# Search over pressure for a given lattice parameter c of NbAs (I4_1md)

The aim is to find the pressure at which the lattice parameter c of NbAs (I4_1md) reaches 11.46 Å, within 0.01 Å. This is determined from PBEsol calculations in VASP 6.6.1. The available settings are limited to 0, 2.5, 5 and 10 GPa.

At 0 GPa, the first calculation gives 11.60 Å.

So far the result is too high. It is known that pressure usually shortens the lattice parameters. This points to 2.5 GPa as the next setting, and it gives 11.52 Å.

From a straight line through the two latest points, the target lies at about 4.4 GPa. At 5 GPa, the nearest setting, the result is 11.46 Å.

This meets the target within the tolerance. The search ends after three runs.